The target is a minimum direct gap of 5.33 eV for MgAl2O4 (spinel), within 0.02 eV. I varied the biaxial strain in the (001) plane and calculated each setting with PBEsol in VASP 6.6.1. Any run would have to use one of -4.5, -3, -1.5 and 0 %.

At 0 %, the first result is 5.23 eV. My first run sat at the very end of the available settings. Its value came out too low. So the search can only move in one direction. I ran -1.5 % next. The result is 5.34 eV.

This one is within the tolerance. The search is finished. For exactly 5.33 eV, interpolation between the runs gives about -1.36 %.